This entry records a search for the strain along [0001] under uniaxial stress at which ZnSnS2 (R-3m) has a volume per atom of 25.125 Å³, to within 0.030 Å³. All runs use rev-vdW-DF2 in VASP. Only the settings 0, +1, +2 and +3 % were available for the calculations.

The first run, at 0 %, gave 24.922 Å³. Since the value so far is too low and stretching a crystal usually gives it more volume, the search continued with +1 %. This run gave 25.135 Å³. The target is thus met within the tolerance, and the search concludes.